## Finding the biaxial strain in the (0001) plane that gives TaB2 (P6/mmm) a chosen volume per atom

The aim here is a volume per atom of 9.16 Å³ for TaB2 (P6/mmm), to within 0.01 Å³, by adjusting the biaxial strain in the (0001) plane. Each trial is a calculation with PBE in VASP. Only the following settings can be computed: -0.75, 0, +0.75 and +1.5 %.

We begin at 0 %, which gives 9.24 Å³. It is known that stretching a crystal usually gives it more volume. Because the result obtained so far is too high, the next run uses -0.75 %, and it yields 9.16 Å³. That result lies within the tolerance, and the search ends here, after two runs.